The task is to find the pressure at which AlGa2AsN4 (P-4m2) has a density of 5.465 g/cm³, to within 0.020 g/cm³. The calculations use r2SCAN+D4 in the unnamed code. For this question, results exist at 0, 3, 6, 9 and 12 GPa only.

At 0 GPa, the starting point, the result is 5.143 g/cm³. The value so far is too low. Since pressure raises the density, the next setting to try is 3 GPa, which gives 5.234 g/cm³. A linear estimate from the last two results puts the target near 10.6 GPa. We run the closest available setting, 12 GPa, and obtain 5.476 g/cm³. The value is within the tolerance, which completes the search after three runs.